At which share of In replaced by Sn does the lattice parameter c of Sc3InB (Pm-3m) reach 7.992 Å, within 0.002 Å? Calculations with PBEsol in VASP answer this. The available settings are limited to 0, 33.3, 66.7 and 100 %.

A first calculation at 33.3 % yields 8.007 Å. This is too high, and one run does not show which way to go. A second run at 100 % gives 7.977 Å. A linear estimate from the last two results puts the target near 67 %. The closest setting is 66.7 %, which gives 7.992 Å. This lies within the tolerance of the target, so the search ends.